Finding the pressure at which TiWCN (R3m) reaches a target volume per atom

For TiWCN (R3m), we look for the pressure that gives a volume per atom of 9.821 Å³ within 0.020 Å³. Each run is a calculation with WC in SIESTA. Only the settings 0, 3, 6 and 12 GPa can be used in the calculations.

At 12 GPa, the calculation yields 9.665 Å³.

Because the current value is too low and pressure lowers the volume per atom, the setting is moved accordingly. The run at 6 GPa gives 9.827 Å³.

This agrees with the target of 9.821 Å³ within the tolerance, which concludes the search after two runs.

By interpolation, the setting giving exactly 9.821 Å³ is about 6.22 GPa.